## The density of MgSeO4 (Cmcm) as a function of the biaxial strain in the (001) plane

The question here is at which biaxial strain in the (001) plane the density of MgSeO4 (Cmcm) comes to 3.89 g/cm³, to within 0.01 g/cm³. Calculations with PET-MAD-S 1.6 in UPET are used to find it. Calculations can be run only at the settings -1.5, 0, +1.5 and +3 %.

At 0 %, the first calculation yields 3.83 g/cm³. The result is too low. Physics helps with the next choice here: stretching a crystal usually lowers its density. Following this, we move to −1.5 %, which gives 3.89 g/cm³. Since this falls within the tolerance, the search ends after two runs.